The question is at which biaxial strain in the (001) plane the Fermi velocity of AlCuAgPt (Pmmm) comes to 7.214 ×10⁵ m/s to within 0.030 ×10⁵ m/s. It is answered by calculations with PBEsol in VASP. Only the settings -1.6, -0.8, 0, +0.8 and +1.6 % are available for the calculations.

At 0 % the first result is 7.044 ×10⁵ m/s.
The value falls short of the target, and one run does not show which way to go, so +0.8 % is tried next. It gives 6.908 ×10⁵ m/s.
Drawing a straight line through the two latest results puts the target near -1.00 %, so the next run is at -0.8 %. It gives 7.196 ×10⁵ m/s.
This is within the tolerance, and the search ends.